This search concerns Mg3Zn5O8 (Pm) and its lattice parameter b. The target is 3.31 Å, with a tolerance of 0.01 Å. The setting to vary is the share of Mg replaced by Cd, and the runs use SevenNet-l3i5 in SevenNet 0.13.0. Calculations are available only at 0, 33.3, 66.7 and 100 %.

We begin with a run at 66.7 %. This gives 3.34 Å. The value so far is too high. The direction of change is not yet known. A run at 100 % is made to find it. It gives 3.38 Å. A linear estimate from the last two runs puts the target near 42 %. The closest setting that can be used is 33.3 %. The run there gives 3.31 Å. This is within the tolerance of the target. The search stops here.